### Solution sheet: thickness of a film with (110) faces and the band gap of Si2N2O (Cmc2_1)

The target is a band gap of 4.21 eV for Si2N2O (Cmc2_1), within 0.02 eV. The setting to vary is the thickness of a film with (110) faces. Each run uses r2SCAN in VASP. We can run the calculation at 4.7, 9.4, 14.2 and 18.9 Å only.

First run: 14.2 Å. Result: 4.31 eV. This is above the target. With only one run, the direction is unclear. So we also run at 9.4 Å. The result is 4.22 eV. The value lies within the tolerance, so we stop.